This search targets a lattice parameter c of 5.085 Å, within 0.006 Å, for GaB2SbN2 (Cm), varying the pressure. All runs use rVV10 in VASP. Runs can be performed at 0, 2, 4 and 8 GPa, and at no other setting.

The first run, at 0 GPa, gives 4.965 Å. The first run used the extreme setting at one end of the available range, and its value was already too low. Only settings on one side of it could therefore raise the value, and the next run used 4 GPa, which gave 5.011 Å. Not far enough yet, though in the right direction. At 8 GPa, further along, the result is 5.082 Å. The result agrees with the target of 5.085 Å within the tolerance, so no further runs were made.